**Tuning the band gap of SiO2 (P3_221) by biaxial strain in the (0001) plane**

The question is which biaxial strain in the (0001) plane gives SiO2 (P3_221) a band gap of 5.698 eV, allowing 0.010 eV. It is settled by PBEsol calculations in the unnamed code. Runs exist for -2, -1, 0, +1 and +2 % only.

A first calculation at 0 % returns 5.720 eV.

This is too high. A single run does not show which way to go, so a second run is made at +1 %. It gives 5.672 eV. No setting meets the target. Neighbouring settings 0 % and +1 % give results on either side of 5.698 eV, both outside the tolerance. Of the two, 0 % comes closest with 5.720 eV, and a linear interpolation places the target at about +0.5 %.